**Selection of a crystal by volume per atom from crystals of space group P4/mmm**

The task was to identify which of 12 crystals of space group P4/mmm has a volume per atom of 40.18 Å³ within 0.30 Å³. The volume per atom was computed successively for individual candidates with r2SCAN+D3(BJ) in the unnamed code. The mean atomic mass of each candidate is already known and is listed below.

| candidate | mean atomic mass (u) |
|---|---|
| SrZrSeO2 | 58 |
| BaSrTe2 | 120 |
| AlAgO2 | 42 |
| NaLaTi2O6 | 35 |
| Ca2TaInO6 | 47 |
| BaSnSO2 | 64 |
| Ti4Al5Ag | 43 |
| Ta2Al5Pt | 86 |
| GaAgO2 | 52 |
| ScAgO2 | 46 |
| TiAlRu2 | 69 |
| InAgO2 | 64 |

The choice of candidates was guided by earlier results for crystals of space group P4/mmm, in which a higher mean atomic mass mostly goes with a larger volume per atom. The search started with TiAlRu2, whose volume per atom comes out as 13.65 Å³. As the result falls short of the target, we turned to a crystal with a higher mean atomic mass, namely BaSrTe2 (120 u), which yields 40.30 Å³. This crystal thus satisfies the target of 40.18 Å³ within the tolerance and is the one sought.